## Finding the thickness of a film with (10-10) faces at which InAs (wurtzite) reaches a wanted ionisation energy

This search targets an ionisation energy of 4.956 eV (within 0.010 eV) for InAs (wurtzite), varying the thickness of a film with (10-10) faces. All runs use LDA in CP2K. All structures had been relaxed with PBEsol before these calculations. Runs can be performed at 3.7, 7.4, 11.1 and 14.9 Å, but not at any intermediate setting.

Our first run is at 3.7 Å and gives 5.177 eV.

Starting from an extreme setting, the first result came out too high. This leaves the settings on one side only, and the next run, with 11.1 Å, yields 4.954 eV. This matches the target of 4.956 eV within the tolerance, so the search ends.